At which biaxial strain in the (001) plane does the mean nearest-neighbour distance of ZnIn2O4 (spinel) come to 2.1013 Å, within 0.0004 Å? This was answered with PBE calculations in VASP. Runs were possible only at -1, -0.5, 0, +0.5 and +1 %.

Run 1 was made at 0 % and gave 2.1003 Å.

It is known that stretching a crystal usually moves its atoms apart. Because the current value was too low, +0.5 % was chosen next. It gave 2.1025 Å. The target, 2.1013 Å, was bracketed by 0 % and +0.5 % but not reached within the tolerance by either. Of the two, 0 % was closer and gave 2.1003 Å. On a straight line between the results, the target fell at about +0.23 %.